The question here is which of the 11 crystals with the rutile structure comes to a density of states near the Fermi level of 0.493 states/eV per atom, to within 0.009 states/eV per atom. Calculations are done one candidate at a time, with PBE in CP2K 2026.2. The crystal structures had been relaxed beforehand with PBEsol, not with the method used for these calculations. Each candidate's mean atomic mass, known in advance, is as follows.

| candidate | mean atomic mass (u) |
|---|---|
| NbS2 | 52.3 |
| Zr2N | 65.5 |
| PtO2 | 75.7 |
| OsS2 | 84.8 |
| RuO2 | 44.4 |
| Hf2N | 123.7 |
| RhO2 | 45.0 |
| TaO2 | 71.0 |
| Ti2N | 36.6 |
| OsSe2 | 116.1 |
| NbO2 | 41.6 |

For crystals with the rutile structure, earlier results link a higher mean atomic mass to a lower density of states near the Fermi level in most cases, so candidates were chosen with this in mind. The search begins with TaO2, whose density of states near the Fermi level comes out at 0.386 states/eV per atom. The value is below the target, so NbO2 is chosen for its lower mean atomic mass of 41.6 u. Its result is 0.489 states/eV per atom. The result lies within the tolerance, which makes this the crystal being looked for.